# Aluminium-doped crystals with a given substitution energy

The substitution energy of 16 aluminium-doped crystals is calculated one by one with SevenNet-0 in SevenNet 0.13.0 until one comes to -1.75 eV within 0.20 eV.

Known change in volume per atom of the candidates, from earlier calculations:

| candidate | crystal structure | defect | change in volume (%) |
|---|---|---|---|
| Ga2SeS2 | I4_1md | Al-doped, cell of 30 atoms | -0.23 |
| InGaZnO4 | R3m | Al-doped, cell of 49 atoms | -0.15 |
| CoWSi4 | P4/mmm | Al-doped, cell of 24 atoms | 3.16 |
| LiGaTe2 | I-42d | Al-doped, cell of 40 atoms | 0.03 |
| WMoSi2Ge2 | Cmmm | Al-doped, cell of 36 atoms | -0.14 |
| Hf4Co7Ge6 | Im-3m | Al-doped, cell of 34 atoms | 1.46 |
| SnO2 | P4_2/mnm | Al-doped, cell of 24 atoms | -2.90 |
| Si2SnC3 | P3m1 | Al-doped, cell of 24 atoms | -2.77 |
| LuInCu2 | Heusler | Al-doped, cell of 32 atoms | -1.20 |
| NiSi2 | I4/mmm | Al-doped, −0.75% biaxial strain in the (001) plane, cell of 24 atoms | 3.24 |
| VW2Si3Ge3 | Cm | Al-doped, cell of 27 atoms | 0.57 |
| Si4Ge3C | P-43m | Al-doped, cell of 32 atoms | 0.32 |
| Zn3SeS2 | R3 | Al-doped, cell of 24 atoms | 0.48 |
| CoNiPt | P3m1 | Al-doped, cell of 27 atoms | -1.06 |
| Si7C | R3 | Al-doped, cell of 32 atoms | 1.08 |
| InCuO2 | R-3m | Al-doped, cell of 28 atoms | -4.15 |

Among aluminium-doped crystals, a larger change in volume per atom has mostly gone with a higher substitution energy in earlier results. The choice of the next candidate relies on this, within aluminium-doped crystals only.

First candidate: Al-doped InCuO2, giving -3.30 eV.

Too low: the search moves to a larger change in volume per atom, choosing Al-doped Si2SnC3 (-2.77 %). The result is -1.82 eV.

With this result the crystal meets the target of -1.75 eV, after two runs in all.